# Finding a target density among crystals that contain silver

Target: a density of 7.424 g/cm³, tolerance 0.300 g/cm³, among 14 crystals that contain silver. The calculations use PET-OMat-S in UPET and treat one candidate at a time. Already known for each candidate is the mean atomic mass, listed here:

```
candidate,structure,mean atomic mass (u)
SrAg2BiP,I4mm,108.7
Li3ZnAg4,Im-3m,64.7
AlAgSe2,P-4m2,73.2
Co6Ag,P-3m1,65.9
Cu4AgPdSn2,R3m,88.2
NiAg2,Immm,91.5
Ag4WMoO8,F-43m,59.9
Ta3AgW4,Pm,173.3
CuAgHgGeSe4,Aem2,95.1
TiAl2Ag,R3m,52.4
Ca2GaAgSe4,I-42m,71.7
Cu4Ag3Rh,Pmm2,85.1
AgAuPdSn,Pm,132.5
CaAg3,Cu3Au type,90.9
```

In crystals that contain silver, a higher mean atomic mass usually comes with a higher density, according to earlier results. The search relies on this. The candidate CuAgHgGeSe4 goes first and gives 6.088 g/cm³. The result falls short of the target. We move to a higher mean atomic mass and pick SrAg2BiP (108.7 u), which gives 7.287 g/cm³. This is the crystal sought. The search takes two runs in all.